The task is to find a crystal with a volume per atom of 25.5 Å³ among 12 crystals of space group I4/mmm. A result within 0.8 Å³ counts. We run PBE in VASP, one candidate at a time. To guide the choice, we use the mean atomic mass. It is known for all candidates, as listed below.

```
candidate  mean atomic mass (u)
NaHfIr2                     146
LaLu2N3                      88
HfPb2                       198
Na3B                         20
Be2Sb                        47
HfW2Te2                     160
BeSe2                        56
Ga2SeS3                      52
Hg3Te                       182
SrAl4Bi2                     88
LiSi2N2                      18
Sr3Sc                        77
```

In earlier results for crystals of space group I4/mmm, mean atomic mass and volume per atom mostly rise together. So we pick candidates by their mean atomic mass. Our first calculation is for BeSe2. It gives 18.7 Å³. To bring the value up, the next candidate has a higher mean atomic mass: LaLu2N3 (88 u). The result is 21.4 Å³. From a straight line through the last two results, we expect the target near a mean atomic mass of 137 u. Among those left, NaHfIr2 is nearest, with 146 u. There we get 18.7 Å³. NaHfIr2 did not behave as the rule of thumb predicts. Its result lies further from the target. So more than the mean atomic mass is at play. On to the next step. With the result below the target, the search moved to HfPb2, whose mean atomic mass is higher at 198 u, and obtained 25.8 Å³. So this is the crystal that matches the target of 25.5 Å³. The search ends.